# Selection among crystals that contain aluminium by density

One of 12 crystals that contain aluminium is to be identified whose density comes to 3.5 g/cm³, within 0.2 g/cm³. The candidates are calculated in turn with PBEsol+D3 in GPAW.

The following table lists the candidates together with the mean atomic mass of each, already known.

```
candidate   structure  mean atomic mass (u)
Ti3Al           P-6m2                  42.6
TiAl3            Pmm2                  32.2
TiAl3      Cu3Au type                  32.2
AlCu        CsCl type                  45.3
AlRu        CsCl type                  64.0
Al3Cu2          P-3m1                  41.6
TiAl          WC type                  37.4
AlPt        CsCl type                 111.0
Ti3Al           Fm-3m                  42.6
AlCu3           Fm-3m                  54.4
AlNi           P4/mmm                  42.8
AlRh        CsCl type                  64.9
```

In earlier results for crystals that contain aluminium, the mean atomic mass and the density mostly rise together, a higher mean atomic mass corresponding to a higher density. This trend directs the search.

Starting with TiAl, one obtains 4.0 g/cm³. Too high a result calls for a lower mean atomic mass. The candidate TiAl3 (Pmm2), at 32.2 u, gives 3.5 g/cm³. The crystal thus meets the target of 3.5 g/cm³, and no further candidate is examined.